We want a crystal with a surface energy of 0.18 J/m², to within 0.03 J/m², from a list of 10 films that contain tin. The calculations, with SevenNet-0 in SevenNet, go one candidate at a time. The starting point is the mean nearest-neighbour distance of each candidate, which earlier calculations have already supplied:

<table>
<tr><th>candidate</th><th>crystal structure</th><th>film</th><th>mean nearest-neighbour distance (Å)</th></tr>
<tr><td>MgSnO3(001)</td><td>C2/m</td><td>18.1 Å</td><td>1.982</td></tr>
<tr><td>Sn2TeSe(11-20)</td><td>R-3m</td><td>6.5 Å</td><td>2.915</td></tr>
<tr><td>SnPb2SeS2(11-20)</td><td>P3m1</td><td>8.5 Å</td><td>2.719</td></tr>
<tr><td>Sr2HfSnO6(100)</td><td>I4/m</td><td>5.7 Å</td><td>2.101</td></tr>
<tr><td>CdSnO3(001)</td><td>Pnma</td><td>8.3 Å</td><td>2.117</td></tr>
<tr><td>AuSn4(110)</td><td>Ccce</td><td>11.5 Å</td><td>2.853</td></tr>
<tr><td>Ni2AuSn(110)</td><td>Heusler</td><td>8.6 Å</td><td>2.614</td></tr>
<tr><td>Hf3SnO8(001)</td><td>Immm</td><td>3.4 Å</td><td>2.051</td></tr>
<tr><td>LaSn2(100)</td><td>Cmmm</td><td>6.8 Å</td><td>3.208</td></tr>
<tr><td>Li3ZnSn(11-20)</td><td>R3m</td><td>9.1 Å</td><td>2.713</td></tr>
</table>

In earlier results for films that contain tin, the mean nearest-neighbour distance and the surface energy have mostly moved in opposite directions, so that a larger mean nearest-neighbour distance meant a lower surface energy. The search follows this trend.

The first candidate is Sr2HfSnO6(100), whose surface energy comes out at 0.92 J/m². This is too high, so the next candidate should have a larger mean nearest-neighbour distance: SnPb2SeS2(11-20), with 2.719 Å. It gives 0.16 J/m². This is close enough to the target of 0.18 J/m², so this crystal is the one the search was looking for, found after two runs.